The search asks which of 10 sheets that contain selenium has a minimum direct gap of 1.01 eV, within 0.04 eV. The minimum direct gap is calculated with LDA in VASP 6.6.1, one candidate at a time. Earlier calculations give the mean nearest-neighbour distance of each candidate, and these values are listed in the following table.

| candidate | form | mean nearest-neighbour distance (Å) |
|---|---|---|
| InSe | 3 layers | 2.622 |
| As2Se3 | single layer | 2.506 |
| Al3TeSeS | single layer | 2.406 |
| Sb2TeSe2 | parallel, Se over Se | 2.848 |
| WSe2 | turned 180°, Se over W | 2.513 |
| Sb2TeSeS | 3 layers | 2.807 |
| Zr3TeSeS4 | single layer | 2.581 |
| W2Se3S | single layer | 2.451 |
| WMo3Se4S4 | single layer | 2.424 |
| WSeS | single layer | 2.432 |

In earlier results for sheets that contain selenium, a smaller minimum direct gap mostly appears together with a larger mean nearest-neighbour distance, and the search used this relation to decide which candidates to calculate. A first calculation, for InSe, returns 0.88 eV. Being below the target, this calls for a smaller mean nearest-neighbour distance. The next candidate is therefore Zr3TeSeS4, whose mean nearest-neighbour distance of 2.581 Å leads to 1.03 eV. That result matches the target of 1.01 eV, so this crystal is the one that was sought.